Search for a target formation energy among crystals that contain scandium

Out of 15 crystals that contain scandium, the search looks for one with a formation energy of -0.64 eV/atom ± 0.10 eV/atom. Each candidate is calculated in turn with PBE in VASP 6.6.1. Values of mean nearest-neighbour distance from earlier calculations are available for all candidates and are shown here.

```
candidate     structure  mean nearest-neighbour distance (Å)
LuY2ScO6           P3m1                                 2.22
La2ScAlO6         P-6m2                                 2.06
LuScSiGeO7           P1                                 1.78
Sr2ScTaO6          C2/m                                 2.12
CsRbKScH6         F-43m                                 2.33
ScFeO3              R32                                 2.03
CaSc2Si2           P4mm                                 2.70
ScInGeTe4         I-4m2                                 2.95
Sc4AlGeC2         P-6m2                                 2.48
Sc2GaInCd2C4      I-42m                                 2.35
Sc2Co3Ru3C2       P-4m2                                 2.12
Sc3Zr3FeTe2        Amm2                                 2.82
ScMn2SbO6         Fm-3m                                 2.14
ScBiO3             P3m1                                 2.22
ScTaO4           I4_1/a                                 1.95
```

Among crystals that contain scandium, a larger mean nearest-neighbour distance has mostly gone with a higher formation energy in earlier results, and the search uses this as a guide.

The first candidate is ScBiO3, with a formation energy of -2.20 eV/atom. This result is too low. A crystal with a larger mean nearest-neighbour distance is therefore next. This is Sc4AlGeC2, with a mean nearest-neighbour distance of 2.48 Å. It gives -0.58 eV/atom. As the result falls within the tolerance, this crystal is the one the search was for.